Picking a crystal with a set band gap from crystals of space group I-4m2

Which of these 10 crystals of space group I-4m2 has a band gap of 2.406 eV, give or take 0.100 eV? One candidate at a time, PBE calculations in VASP answer that. For the structures themselves, a prior relaxation with PBEsol was used. For all candidates, the mean atomic mass is known beforehand:

<table>
<tr><th>candidate</th><th>mean atomic mass (u)</th></tr>
<tr><td>TaAl2Cu</td><td>74.61</td></tr>
<tr><td>YSc2GaN4</td><td>38.07</td></tr>
<tr><td>GeBiSbTe4</td><td>130.54</td></tr>
<tr><td>ZrHfSi2O8</td><td>37.82</td></tr>
<tr><td>Al2BAs3</td><td>48.26</td></tr>
<tr><td>Cd5TeSe2S2</td><td>91.17</td></tr>
<tr><td>LiTaNbInN4</td><td>56.46</td></tr>
<tr><td>YSc2AlN4</td><td>32.73</td></tr>
<tr><td>YSc2InN4</td><td>43.71</td></tr>
<tr><td>GeSb2Se4</td><td>90.29</td></tr>
</table>

Earlier results for crystals of space group I-4m2 show that those with a higher mean atomic mass mostly have a smaller band gap, which helps guide the choice.

A first run on ZrHfSi2O8 yields 4.834 eV.

Too high. Moving to a higher mean atomic mass, the next candidate is GeSb2Se4 at 90.29 u, giving 0.000 eV.

Drawing a straight line through the last two points, the target sits near a mean atomic mass of 64.17 u. The closest remaining candidate is LiTaNbInN4 at 56.46 u, which gives 0.000 eV.

That is too low, so a crystal with a lower mean atomic mass comes next: YSc2GaN4, whose mean atomic mass is 38.07 u. It gives 0.609 eV.

After four runs, I have to report no hit. The guiding rule, together with what the runs gave, puts the mean atomic mass of the wanted crystal between 37.82 u and 38.07 u, with 2.406 eV as the aim. No candidate left untried falls there. Nearest was YSc2GaN4, with 0.609 eV.